An elastic constant C13 of 77.8 GPa, with a tolerance of 2.0 GPa, is to be found among 11 crystals that contain mercury. Each candidate is calculated separately with SevenNet-0 in SevenNet.

Earlier calculations provide volume per atom for all candidates, as summarised below.

| candidate | volume per atom (Å³) |
|---|---|
| Zn5HgO6 (P3m1) | 13.25 |
| Be3HgSe2S2 (P3m1) | 18.78 |
| Hg2TeSe (P4/mmm) | 26.95 |
| HgSnCO (R3m) | 16.97 |
| Ca2Hg3Sn (R-3m) | 27.37 |
| CuAgHgSnTe4 (I-4) | 32.98 |
| MgHg5Se3S3 (P3m1) | 28.25 |
| Mg3HgSe2S2 (P3m1) | 26.07 |
| Mg3HgSeS3 (P3m1) | 24.85 |
| La6InHgC2 (P4/mmm) | 28.67 |
| Hg3TeS2 (P3m1) | 30.21 |

Earlier results for crystals that contain mercury indicate that those with a larger volume per atom mostly have a lower elastic constant C13, and the choice was guided by this.

Starting with Mg3HgSe2S2, a value of 30.6 GPa is found.

This is too low, so a crystal with a smaller volume per atom is taken next: Zn5HgO6, with a volume per atom of 13.25 Å³. It gives 92.9 GPa.

A straight line through the last two results puts the target at a volume per atom of about 16.36 Å³. Of the remaining candidates, HgSnCO comes nearest (16.97 Å³), and it gives 69.0 GPa.

The search is concluded without a match. Based on the results so far and the selection rule used, the sought crystal should have a volume per atom between 13.25 Å³ and 16.97 Å³, but none of the untried candidates falls in that range. The closest result, 69.0 GPa, was obtained for HgSnCO.